**Solution: picking one of the crystals of space group P-4m2 with a set volume per atom**

Problem: which of 10 crystals of space group P-4m2 has a volume per atom of 40.05 Å³, within 0.60 Å³? The volume per atom is calculated with PET-MAD-S 1.6+D3(BJ) in UPET, one candidate at a time.

Already available for every candidate is its mean atomic mass:

```json
[
  {"candidate": "ZrHfS4", "mean atomic mass (u)": 66.3},
  {"candidate": "CdHgI4", "mean atomic mass (u)": 136.8},
  {"candidate": "AlInAs2", "mean atomic mass (u)": 72.9},
  {"candidate": "GaIn5As6", "mean atomic mass (u)": 91.1},
  {"candidate": "Be2TeSe", "mean atomic mass (u)": 56.1},
  {"candidate": "GaIn5Sb6", "mean atomic mass (u)": 114.5},
  {"candidate": "GaIn5N6", "mean atomic mass (u)": 60.7},
  {"candidate": "Ga2AsP", "mean atomic mass (u)": 61.3},
  {"candidate": "GaIn5P6", "mean atomic mass (u)": 69.1},
  {"candidate": "In4SbAsP2", "mean atomic mass (u)": 89.7}
]
```

To choose the next candidate, use the trend seen earlier for crystals of space group P-4m2: those with a higher mean atomic mass mostly have a larger volume per atom.

1. The first candidate is Be2TeSe, with a volume per atom of 19.46 Å³.
2. Below the target: a higher mean atomic mass is needed, and CdHgI4, at 136.8 u, gives 40.31 Å³.

Since this result meets the target within the tolerance, this crystal is the answer.